This brief looks among 9 crystals of space group Pm-3m for one with a Debye temperature of 415.44 K, with a tolerance of 9.00 K. Runs use SevenNet-0 in SevenNet 0.13.0, one candidate at a time. Each candidate's mean atomic mass is known in advance. The table gives it.

```
candidate  mean atomic mass (u)
Ga3InSb4                    101
Ca3GeN                       41
Eu3GaO                      108
Sr3PbO4                      67
ZnSn3Te4                    116
Co3PbC                       79
Hf4C3N                       96
Sn3PbS4                      86
Ca3GeAs                      54
```

Among crystals of space group Pm-3m, a higher mean atomic mass has mostly gone with a lower Debye temperature in earlier results. This guides which candidate I try next.

I start with Eu3GaO, which gives 218.27 K.

Below the target, so the next candidate should have a lower mean atomic mass. Ca3GeAs, at 54 u, gives 247.00 K.

The result is below the target. Next is Ca3GeN, whose mean atomic mass is lower at 41 u. It gives 413.09 K.

This crystal meets the target, which ends the search after three runs.